### Maximum zone-centre phonon frequency without LO shift of crystals that contain arsenic: locating a target value

Task: find, among 11 crystals that contain arsenic, a crystal whose maximum zone-centre phonon frequency without LO shift is 393 cm⁻¹ (tolerance 20 cm⁻¹). Method: GFN1-xTB, program: tblite 0.8.0, one candidate per run.

Earlier calculations give the mean nearest-neighbour distance for each candidate, as listed below.

```
candidate   structure  mean nearest-neighbour distance (Å)
Ga2InBAs4          Pm                               2.2850
AlB3As2P2         R3m                               2.0567
AlGa7As6P2         R3                               2.4230
Ga2In3As4P        R3m                               2.5136
Ga5SbAs4        I-4m2                               2.5192
InB7As3P5          Cm                               2.0260
Ga3AlAs4         Amm2                               2.4580
In6AsP5          P3m1                               2.5886
AlGa4As5           Cm                               2.4686
Al2AsP             C2                               2.3877
Ga3AlAs4         Pmm2                               2.4573
```

Among crystals that contain arsenic, a larger mean nearest-neighbour distance has mostly gone with a lower maximum zone-centre phonon frequency without LO shift in earlier results. The search uses this as a guide.

First candidate: In6AsP5, with 352 cm⁻¹.

The value is below the target. The next candidate, Ga5SbAs4, has a smaller mean nearest-neighbour distance of 2.5192 Å and yields 241 cm⁻¹.

Against expectation, Ga5SbAs4 moved the result away from the target. The mean nearest-neighbour distance alone does not determine the outcome. The search goes on. Since the value is below the target, we move to a smaller mean nearest-neighbour distance and take Al2AsP, whose mean nearest-neighbour distance is 2.3877 Å. The result is 406 cm⁻¹.

This is the crystal that was looked for. The search took three runs.